The search covers 9 crystals of space group P3m1 and looks for a Debye temperature of 205 K within 10 K. Each candidate is calculated in turn with PET-OMAD-S in UPET. The volume per atom of every candidate is known from earlier calculations and is listed below.

```json
[
  {"candidate": "Ga3SbAs2", "volume per atom (Å³)": 24.600},
  {"candidate": "Hf2VCN2", "volume per atom (Å³)": 10.642},
  {"candidate": "Bi8Se3S", "volume per atom (Å³)": 29.737},
  {"candidate": "CuAsS2", "volume per atom (Å³)": 17.661},
  {"candidate": "HfTiNb2C2N2", "volume per atom (Å³)": 10.701},
  {"candidate": "Al3GaP2N2", "volume per atom (Å³)": 15.210},
  {"candidate": "Al2GaN3", "volume per atom (Å³)": 10.790},
  {"candidate": "AlIn3P4", "volume per atom (Å³)": 24.105},
  {"candidate": "VGaC2", "volume per atom (Å³)": 11.655}
]
```

Earlier results for crystals of space group P3m1 indicate that those with a larger volume per atom mostly have a lower Debye temperature, and the search uses this.

Starting with Al3GaP2N2, the result is 522 K. The result lies above the target, so the search moves to a larger volume per atom. AlIn3P4, at 24.105 Å³, gives 315 K. The linear estimate from the last two results is a volume per atom of about 28.832 Å³. The closest candidate left is Bi8Se3S, at 29.737 Å³, which gives 135 K. This is too low, so the next candidate has a smaller volume per atom: Ga3SbAs2, with 24.600 Å³. It gives 285 K. The search ended without a match. Based on the results so far and the search rule, the wanted crystal should have a volume per atom between 24.600 Å³ and 29.737 Å³, but no untried candidate falls in that range. The closest result was that of Bi8Se3S, at 135 K.